We look among 14 crystals that contain magnesium for one with a minimum direct gap of 1.612 eV, within 0.080 eV. Each candidate is calculated separately with AM05 in Quantum ESPRESSO. Keep in mind that the geometries come from a PBE relaxation carried out beforehand. The following table gives the known mean atomic mass of each candidate.

\begin{tabular}{lr}
\hline
candidate & mean atomic mass (u) \\
\hline
MgPbC2N4 (C2/m) & 39 \\
MgSiN2 (R3m) & 20 \\
MgHgF4 (Cmmm) & 50 \\
Mg3ZnO4 (Cm) & 25 \\
Mg3ZnO4 (R3m) & 25 \\
MgSnC2N4 (C2/m) & 28 \\
Mg3ZnO4 (R-3m) & 25 \\
Mg3ZnO4 (P4/mmm) & 25 \\
MgO (rock salt) & 20 \\
MgSn2O3 (P2\_1/m) & 52 \\
MgZn2CdTe4 (P3m1) & 97 \\
Mg2SeS (P-4m2) & 40 \\
Mg3ZnO4 (Pm-3m) & 25 \\
MgZn2CdS4 (P3m1) & 49 \\
\hline
\end{tabular}

What we know from crystals that contain magnesium is that a higher mean atomic mass tends to come with a smaller minimum direct gap. The choice of candidates follows from this.

The first calculation, for Mg3ZnO4 (R3m), gives 2.251 eV. The value exceeds the target. Next is MgPbC2N4, with a higher mean atomic mass, namely 39 u. The calculation gives 1.590 eV. This is the crystal that meets the target of 1.612 eV, so the search is complete.